The aim is to find the share of Si replaced by Ge at which the effective hole mass of SiO2 (P6_322) reaches 2.28 mₑ, within 0.04 mₑ. Calculations with PBE in GPAW answer this. Runs were possible only at the settings 0, 25, 50, 75 and 100 %.

The starting point is 100 %. It gives 2.52 mₑ. Since the first setting lies at one end of the range, a result that is too high leaves only one side open. The search moves to 50 %. This run gives 2.15 mₑ. Fitting a straight line to the last two runs points to about 68 %. We take 75 % as the nearest option. The result is 2.37 mₑ. Neither 50 % nor 75 % gives a result within the tolerance. Their results lie on opposite sides of the target of 2.28 mₑ. The closest value is 2.37 mₑ, from 75 %. Linear interpolation between them gives approximately 65 %.